I tried to determine the biaxial strain in the (0001) plane at which WMoN2 (P3m1) reaches a volume per atom of 12.011 Å³, allowing a deviation of 0.020 Å³. All runs were done with PET-MAD-S 1.6 in UPET 0.3.1. Only -1.2, 0, +1.2 and +2.4 % could be used as settings in my runs.

At -1.2 %, where I began, the value came out as 11.695 Å³. Because stretching a crystal usually gives it more volume, and my value was too low, I tried +1.2 % next and obtained 12.004 Å³. Because this result is within the tolerance of the target, I did not need any further runs.